The goal is a volume per atom of 31.05 Å³ for Ag2As2Te3S3 (Cm), give or take 0.03 Å³. The question is what biaxial strain in the (001) plane gets there. We use PBE calculations in GPAW to find out. Runs were possible at a fixed set of settings only. These were -0.5, 0, +0.5 and +1 %.

We start at -0.5 %. The result is 30.50 Å³.

The search tries 0 % next and gets 30.70 Å³. The reason for this choice is simple. The value was too low, and stretching a crystal usually gives it more volume.

Fitting a straight line to the last two runs gives about +0.88 %. So the next run is at +1 %. It gives 31.07 Å³.

That meets the target of 31.05 Å³, so the search is over.